**Screening of crystals of space group I-43m that contain fluorine by maximum atomic spin moment**

Search over 13 crystals of space group I-43m that contain fluorine. Target maximum atomic spin moment: 4.63 μB within 0.10 μB. Each candidate is a separate PBE+U calculation in VASP 6.6.1.

Table of volumes per atom, one per candidate, from earlier calculations:

| candidate | volume per atom (Å³) |
|---|---|
| Mn3Bi4O6F6 | 17.01 |
| Co3Sb4O6F6 | 14.99 |
| Ni3Sb4O6F6 | 14.49 |
| Co3As4O6F6 | 14.17 |
| Ni3As4O6F6 | 13.69 |
| Cr4Cd3O6F6 | 18.29 |
| Ni3Bi4O6F6 | 15.06 |
| Sc4Ni3O6F6 | 13.99 |
| Mn3Cr4O6F6 | 15.67 |
| Zn3Cr4O6F6 | 14.57 |
| Mn3Pd4O6F6 | 15.41 |
| Mg3Cr4O6F6 | 13.98 |
| Cr4Co3O6F6 | 14.38 |

The search relies on earlier results for crystals of space group I-43m that contain fluorine. In these, the maximum atomic spin moment is mostly larger where the volume per atom is larger.

1. The first candidate is Ni3As4O6F6. Its maximum atomic spin moment comes out as 1.83 μB.
2. That is too low. Next comes a crystal with a larger volume per atom: Mn3Bi4O6F6, at 17.01 Å³. It gives 4.64 μB.

This crystal fits. The search is complete after two runs.